Using PBE in CP2K, I vary the pressure until the band gap of Rb2AgPO4 (P2_1/m) is 2.427 eV to within 0.020 eV. I used structures relaxed beforehand with PBEsol. For this, I am restricted to runs at 0, 3, 6 and 9 GPa.

The first run, at 0 GPa, gives 2.271 eV. My starting point was already at the end of the range, and the result there was too low. That leaves only one direction to go, so the next run was 3 GPa, which gave 2.439 eV. Close enough to 2.427 eV. Search done.